Target: a formation energy of −0.70 eV/atom, with a tolerance of 0.03 eV/atom, from a pool of 15 crystals of space group R-3 that contain sulfur. We calculate candidates one by one with PBEsol in GPAW 26.7.0.

This table gives the known mean atomic mass for every candidate.

```
candidate  mean atomic mass (u)
Mn3RuS8                    43.5
Li2TaNbS6                  48.0
Mo6SbS8                    63.6
NiMo6S8                    59.4
MgTiS3                     33.7
Ti3NiS6                    39.5
Li2VBiS6                   46.6
Cu3BiS3                    70.8
Ti3MnS6                    39.1
LiNbS3                     39.2
Ti3CoS6                    39.5
YScB2S6                    34.8
Ti3FeS6                    39.2
Cr2S3                      40.0
Li2NbSbS6                  42.1
```

Among crystals of space group R-3 that contain sulfur, a higher mean atomic mass has mostly gone with a higher formation energy in earlier results. That guides which candidate we try.

For Ti3MnS6, the first candidate, the formation energy is −1.34 eV/atom. Below the target, so a higher mean atomic mass is next: NiMo6S8 with 59.4 u. Result: −0.69 eV/atom. This is the crystal we were after, found after two runs.